Screening films with (100) faces that contain platinum for a required work function

The task is to find which of 11 films with (100) faces that contain platinum has a work function of 4.09 eV, within 0.04 eV. The work function is computed with LDA in VASP, one candidate at a time.

For each candidate we already have the mean nearest-neighbour distance from previous calculations, as listed here:

| candidate | crystal structure | film | mean nearest-neighbour distance (Å) |
|---|---|---|---|
| Pt2IrRuSi4(100) | – | 7 Å, Ru at the surface | 2.33 |
| NiPt2IrSi4(100) | – | 7 Å, Ni at the surface | 2.29 |
| PtGe(100) | Pnma | 11.4 Å | 2.47 |
| Zr4ZnPt(100) | C2/m | 10.7 Å | 2.76 |
| PdPtSi2(100) | Pmn2_1 | 7.1 Å | 2.37 |
| ZnAl4Pt(100) | I422 | 6.1 Å | 2.51 |
| PtIrGe2(100) | Pmn2_1 | 3.7 Å | 2.45 |
| Zn3Al8In4Pt3(100) | – | 9 Å, In at the surface | 2.55 |
| ZrPtSi2(100) | Pmn2_1 | 6.1 Å | 2.53 |
| Ni2Pt(100) | I4/mmm | 5.3 Å | 2.38 |
| Fe2CoNi2Pt(100) | – | 12 Å, Pt at the surface | 2.40 |

In earlier results for films with (100) faces that contain platinum, candidates with a larger mean nearest-neighbour distance mostly showed a smaller work function. That trend guides the selection here.

1. Run 1: Ni2Pt(100), giving 5.48 eV.
2. Since the value is too high, the next choice is Zn3Al8In4Pt3(100), whose mean nearest-neighbour distance of 2.55 Å is larger. It yields 4.46 eV.
3. Too high. We move to a crystal with a larger mean nearest-neighbour distance, namely Zr4ZnPt(100) (2.76 Å), which gives 4.06 eV.

This crystal meets the target of 4.09 eV within the tolerance, so it is the one we were looking for, found after three runs.